Finding a crystal with a given elastic constant C12 among crystals that contain ruthenium

The question was which of 9 crystals that contain ruthenium had an elastic constant C12 of 199 GPa, within 2 GPa. We calculated the elastic constant C12 one candidate at a time, with MACE-MPA-0 in MACE. The table below gave the formation energy for every candidate, taken from earlier calculations.

```
candidate  structure  formation energy (eV/atom)
Ir3RuO8          R-3                      −0.904
TaAlAgRu       F-43m                      −0.100
CuPtRuMo9       P4mm                       0.101
Co3Ru2Mo        P3m1                       0.157
TiRu6Mo        P-6m2                      −0.144
KRu2BiO6      P4/mmm                      −1.207
PtRu7          P-6m2                       0.019
HfTiRuN3        P3m1                      −1.045
Co3Ni3Ru2       P4mm                       0.140
```

The choice was guided by earlier results for crystals that contain ruthenium, where those with a higher formation energy mostly also had a higher elastic constant C12.

First up was TiRu6Mo. Its elastic constant C12 was 186 GPa.

Since the result was below the target, we moved to a higher formation energy and took Co3Ni3Ru2 (0.140 eV/atom), which gave 162 GPa.

This time the rule of thumb failed. Co3Ni3Ru2 took us further from the target, so the formation energy was not all that counted. We kept going. With the result below the target, we chose Co3Ru2Mo, which had a higher formation energy at 0.157 eV/atom, and got 198 GPa.

This was the crystal we wanted, so we stopped there.